**Search among crystals that contain aluminium for a specified maximum zone-centre phonon frequency without LO shift**

For 13 crystals that contain aluminium, the task is to find one whose maximum zone-centre phonon frequency without LO shift equals 799 cm⁻¹ within 20 cm⁻¹, by calculating the maximum zone-centre phonon frequency without LO shift of single candidates in SIESTA with PBEsol+D3. The table below lists the mean nearest-neighbour distance of the candidates, as determined in earlier calculations.

| candidate | structure | mean nearest-neighbour distance (Å) |
|---|---|---|
| AlAgSeS | I2_12_12_1 | 2.35 |
| AlAuO2 | P6_3/mmc | 1.96 |
| Al2BiAs | P3m1 | 2.54 |
| AlN | wurtzite | 1.89 |
| Al2TeSe | R3m | 2.55 |
| AlTlAsP | R3m | 2.44 |
| Al3AsP2 | Imm2 | 2.38 |
| Al2BiSb | R3m | 2.69 |
| Al2SbAs | P3m1 | 2.52 |
| AlGa3Bi2P2 | Amm2 | 2.49 |
| Ga3AlAs4 | I-42m | 2.46 |
| AlN | NiAs type | 2.04 |
| AlN | rock salt | 2.02 |

Among crystals that contain aluminium, a larger mean nearest-neighbour distance has mostly been found together with a lower maximum zone-centre phonon frequency without LO shift in earlier results, and the search is guided accordingly. AlTlAsP was calculated first and yielded 423 cm⁻¹. As the last result is too low, AlAuO2, with a smaller mean nearest-neighbour distance (1.96 Å), was calculated next and gave 792 cm⁻¹. With this result inside the tolerance, the search among the crystals was concluded after two runs.